Searching among crystals that contain palladium for a target longitudinal speed of sound

This part of the report searches 16 crystals that contain palladium for one with a longitudinal speed of sound of 5.072 km/s, within 0.040 km/s, and the longitudinal speed of sound of each candidate is calculated in turn with EAM in LAMMPS. The following table gives the mean atomic mass of each candidate, which was known before the search.

\begin{tabular}{lr}
\hline
candidate & mean atomic mass (u) \\
\hline
FeNi2Pd (I4/mmm) & 69.91 \\
FeNi4Pd (P-3m1) & 66.17 \\
Ni3Pd (P4/mmm) & 70.62 \\
Co2PdPt (P2\_1/m) & 104.84 \\
Co3NiPd4 (R-3m) & 82.65 \\
Fe3Co2Ni6Pd (Pm) & 62.00 \\
Au7Pd (Fm-3m) & 185.65 \\
ZrPd5 (F-43m) & 103.89 \\
Pd2Pt7 (P-31m) & 175.38 \\
Fe7PdPt8 (Cmmm) & 128.62 \\
Ni3Pd2 (C2/m) & 77.78 \\
FeCo3Ni3Pd (P-4m2) & 64.39 \\
Cu3Pd (Cu3Au type) & 74.26 \\
CoPd5 (C2/m) & 98.51 \\
Ni3Pd (R-3m) & 70.62 \\
Fe2CoNi2Pd3 (Amm2) & 75.91 \\
\hline
\end{tabular}

Among crystals that contain palladium, previous results suggest that when the mean atomic mass is higher, the longitudinal speed of sound is mostly lower, so this relation was used to select candidates. The search begins with Ni3Pd2, for which the calculation gives 4.543 km/s. Because the last result is too low, Fe3Co2Ni6Pd was taken next, as its mean atomic mass of 62.00 u is lower, and the calculation gives 5.069 km/s. That is within the tolerance, which identifies this crystal as the one being searched for.